This search fixes the pressure for which Li5BrCl4 (I4/mmm) reaches a maximum zone-centre phonon frequency without LO shift of 466.00 cm⁻¹, give or take 6.00 cm⁻¹. Calculations: r2SCAN+rVV10, the unnamed code. The only settings we can calculate are 0, 4, 8, 12 and 16 GPa.

We start at 0 GPa and get 376.02 cm⁻¹. The first run sits at an end of the available settings and comes out too low. That leaves settings on one side only. Next is 8 GPa, which gives 437.55 cm⁻¹. From the last two runs a straight line gives roughly 11.7 GPa. We take 12 GPa as the nearest setting. Result: 465.14 cm⁻¹. That lies close enough to 466.00 cm⁻¹, and the search ends after three runs.